# Searching crystals of space group R-3m for a wanted maximum zone-centre phonon frequency without LO shift

Suppose we want a crystal with a maximum zone-centre phonon frequency without LO shift of 312.51 cm⁻¹, give or take 20.00 cm⁻¹, among 10 crystals of space group R-3m. We calculate the maximum zone-centre phonon frequency without LO shift of the candidates one by one with PBEsol, using the unnamed plane-wave code. We begin with what earlier calculations tell us: the bulk modulus of every candidate, shown in the table below.

\begin{tabular}{lr}
\hline
candidate & bulk modulus (GPa) \\
\hline
In2SbP & 66.15 \\
YScIn2N4 & 183.10 \\
GaInSb2 & 59.98 \\
MgGa3Ni4 & 150.26 \\
AgSnBi & 43.83 \\
Sc2AsS & 98.80 \\
In2AsP & 77.66 \\
SiGe & 81.15 \\
YTaC2 & 224.93 \\
CuPdO2 & 180.21 \\
\hline
\end{tabular}

Our choice was guided by earlier results for crystals of space group R-3m, which show that those with a higher bulk modulus mostly also have a higher maximum zone-centre phonon frequency without LO shift.

First we calculate YTaC2, which gives 676.37 cm⁻¹.

That lies above the target, so we move to Sc2AsS, which has a lower bulk modulus of 98.80 GPa. The calculation gives 307.70 cm⁻¹.

This crystal fulfils the target of 312.51 cm⁻¹. It is the one we were looking for, found after two runs.